Target: a minimum direct gap of 0.844 eV within 0.070 eV, among 9 crystals that contain platinum. Each candidate is calculated in turn with PBEsol in Quantum ESPRESSO 7.5. Known mean atomic mass of each candidate:

```
candidate,structure,mean atomic mass (u)
Na2PtF6,P-3m1,39
CdPtF6,R-3m,53
K2PtH6,Fm-3m,31
PtGeF6,R-3m,48
La2Pt2O7,Fd-3m,71
K2Pt,antifluorite,91
K2PtCl6,Fm-3m,54
TaAlPt,half-Heusler,134
Pt4Se3S5,Cm,98
```

Previous results for crystals that contain platinum mostly pair a higher mean atomic mass with a smaller minimum direct gap, and candidates are chosen accordingly.

For CdPtF6, the first candidate, minimum direct gap is 2.601 eV. Above the target, so a higher mean atomic mass is tried next. K2Pt, at 91 u, gives 1.500 eV. The result is too high, which points to a higher mean atomic mass. The next candidate is therefore Pt4Se3S5, with a mean atomic mass of 98 u, and it gives 0.884 eV. This crystal is the one looked for, and the search ends here.